### Tuning the lattice parameter a of TaSbSe4 (single layer) by share of Sb replaced by Bi

We seek the share of Sb replaced by Bi for which the lattice parameter a of TaSbSe4 (single layer) equals 3.62 Å within 0.01 Å. The calculations are done with PET-MAD-S 1.6 using UPET 0.3.1. Calculations could be carried out at 0, 25, 50, 75 and 100 % and at no other settings.

A first calculation at 100 % returns 3.67 Å. Since the first setting lies at one end of the range, a result that is too high leaves only one side open. The search moves to 50 %. This run gives 3.62 Å. This is close enough to the target value of 3.62 Å. The search therefore ends.